**Finding a target transverse speed of sound among crystals that contain fluorine**

I want to find which of 11 crystals that contain fluorine has a transverse speed of sound of 1.88 km/s, within 0.10 km/s. I calculate the transverse speed of sound for one candidate at a time with PBEsol in VASP 6.6.1.

Earlier calculations give the following volumes per atom for the candidates:

```
candidate	structure	volume per atom (Å³)
AlF3	ReO3 type	11.74
Li4ClF3	Pm-3m	10.51
SnPbF4	P4/mmm	16.63
Rb4I3F	Pm-3m	44.58
PbClF	P4/nmm	19.79
CdPb3F8	Pm-3m	15.95
InF3	ReO3 type	17.81
RbZnF3	cubic perovskite	13.89
Rb4BrF3	Pm-3m	28.48
Cs2SiF6	Fm-3m	19.10
Sc3C2F	P-3m1	12.89
```

I go by a trend among crystals that contain fluorine: a larger volume per atom usually comes with a lower transverse speed of sound.

The first candidate is Rb4I3F, and its transverse speed of sound comes out as 1.32 km/s.

Too low. I moved to PbClF, whose volume per atom is smaller (19.79 Å³), and got 1.71 km/s.

Below target. Next candidate: Cs2SiF6, volume per atom 19.10 Å³, which is smaller. It gives 1.34 km/s.

With Cs2SiF6 the result got further from the target, so the volume per atom alone does not decide it. To bring the value up I chose CdPb3F8, whose volume per atom of 15.95 Å³ is smaller. Its result is 1.81 km/s.

This is within tolerance, so the search ends here after four runs.